Using LDA in SIESTA 5.4.2, we calculate the band gap of candidates from a set of 17 crystals that contain oxygen, one at a time, until one lies within 0.200 eV of 3.422 eV.

Earlier calculations give the formation energy for each of the candidates, as listed below.

| candidate | structure | formation energy (eV/atom) |
|---|---|---|
| AlGa6InO12 | P1 | -2.256 |
| MgZnGe2O6 | R3 | -2.300 |
| ZrNbO4 | R-3m | -3.447 |
| ZrHfSi2O8 | I-4 | -3.599 |
| Zr3HfO8 | Amm2 | -4.040 |
| VMoSn2O8 | Imm2 | -2.148 |
| NiHgPd2O4 | C2/m | -0.706 |
| Na2O | rutile | -1.411 |
| SrZrAl2O6 | I-42m | -3.563 |
| CrSbO3 | R3c | -1.913 |
| RuBiO3 | cubic perovskite | -1.081 |
| TiCo2O4 | spinel | -1.996 |
| CO | rock salt | 1.994 |
| Zr2HfO6 | P-3m1 | -4.031 |
| MgZn2CdSn2O8 | C2/m | -1.884 |
| Ba2GeSnO6 | P4/mmm | -2.551 |
| WSnO4 | Pnna | -2.336 |

Within crystals that contain oxygen, earlier results link the two properties. Crystals with a higher formation energy mostly have a smaller band gap, and we pick the next candidate with this in mind.

1. We start with TiCo2O4, which gives 0.000 eV.
2. Since the result is too low, the next candidate should have a lower formation energy. We take Zr2HfO6 (-4.031 eV/atom) and get 3.347 eV.

Its value is close enough to 3.422 eV, which makes it the crystal we wanted. The search took two runs.